# The mean nearest-neighbour distance across crystals that contain hafnium: a search for a set value

Which of 11 crystals that contain hafnium has a mean nearest-neighbour distance of 1.88 Å, within 0.04 Å, is determined by calculating the mean nearest-neighbour distance of one candidate at a time with PET-MAD-S 1.6 in UPET. The candidates and their known mean atomic mass are listed below.

```
candidate  structure  mean atomic mass (u)
Hf5SiN8         R-3m                    74
HfTi2MoN4       P3m1                    53
ZrHf2C3         Immm                    81
BaHfSiCl         R3m                    95
Zr2HfNbO8      P-4m2                    48
HfW2SnO10         Pm                    59
HfWO5           I4mm                    63
Hf2Ta4WC7         Cm                    96
Hf3C2       P6_3/mmc                   112
ZrHfSi2C4         Cm                    47
BaHfBiAs         R3m                   150
```

Earlier results for crystals that contain hafnium show that those with a higher mean atomic mass mostly have a larger mean nearest-neighbour distance. This guides the choice of candidates. Starting with Hf5SiN8, the calculated mean nearest-neighbour distance is 2.04 Å. As the result lies above the target, HfWO5 is chosen next for its lower mean atomic mass of 63 u. It yields 1.86 Å. The value is within the tolerance of the target, so this is the crystal that was looked for, and two runs were needed.